We looked for a crystal with a density of 3.124 g/cm³, give or take 0.100 g/cm³, among 12 crystals that contain cadmium. Candidates were calculated one by one with PBE+D3(BJ) in the unnamed plane-wave code.

The table below gives the known mean atomic mass of each candidate.

```
candidate   structure  mean atomic mass (u)
CdPbI4           P3m1                137.87
CdSe           P4/nmm                 95.69
CdO         rock salt                 64.20
Mg2ZnCdCl8        P-1                 42.50
CdCl2       CdI2 type                 61.10
Cd3Br2Cl4         P-1                 70.98
CdSnO2           P4mm                 65.78
Cd2AsI           P3m1                106.66
CdCl2           P-4m2                 61.10
Cd2BiCl           R3m                117.31
CdBrCl             Cm                 75.92
Cd2BrCl3         P3m1                 68.51
```

For crystals that contain cadmium, earlier results point to a rule: a higher mean atomic mass usually means a higher density. That guides the choice of candidates.

Starting with CdSe, we get 6.554 g/cm³.

Since that is too high, we pick Mg2ZnCdCl8, whose mean atomic mass is lower at 42.50 u. Its result is 3.095 g/cm³.

This crystal is the one we were after, and the search ends.